# Search over biaxial strain in the (001) plane for a chosen strain normal to the plane of TaInAs2Cl2 (Pm)

At which biaxial strain in the (001) plane does the strain normal to the plane of TaInAs2Cl2 (Pm) come to 0.295 %, within 0.100 %? Calculations with optB88-vdW in CP2K 2026.2 answer this. No values are stored for settings other than -1.6, -0.8, +0.8 and +1.6 %.

First, at +1.6 %: -2.382 %. It is known that a crystal that is stretched in a plane usually gets thinner across it. With the current value too low, the next setting is -0.8 %, and it gives 0.304 %. That result is close enough to 0.295 %, and the search stops after two runs. Interpolated between the runs, -0.792 % is roughly where exactly 0.295 % would be reached.